The question was at which pressure SrCuO2 (Cmcm) would have a lattice parameter b of 15.94 Å, to within 0.02 Å. Calculations with r2SCAN in VASP were used to answer it. Calculations could be done only for the settings 0, 5, 10, 15 and 20 GPa, and no values between or beyond these were available.

A first run was made at 5 GPa. It gave 16.11 Å. At this point the value was too high. From physics, pressure usually shortens the lattice parameters. Following this, 15 GPa was run next and gave 15.94 Å. Since this lay within the tolerance, no further runs were needed, and two runs had been made in total.